This study searches for the biaxial strain in its plane that brings the band gap of GeTe (single layer) to 0.645 eV, to within 0.020 eV, using HSE03 calculations in VASP. Structural relaxation was carried out in advance with PBEsol, and the values were calculated for those structures. Runs can be performed at -1, -0.5, 0, +0.5 and +1 %, and at no settings in between.

A first calculation at 0 % returns 0.744 eV. The result exceeds the target, and one run is not enough to tell which way to go. At +0.5 %, the second run yields 0.841 eV. From the last two runs, a linear estimate puts the target at about -0.51 %. The closest setting available is -0.5 %, and there the result is 0.647 eV. This meets the target of 0.645 eV within the tolerance, so the search stops after three runs.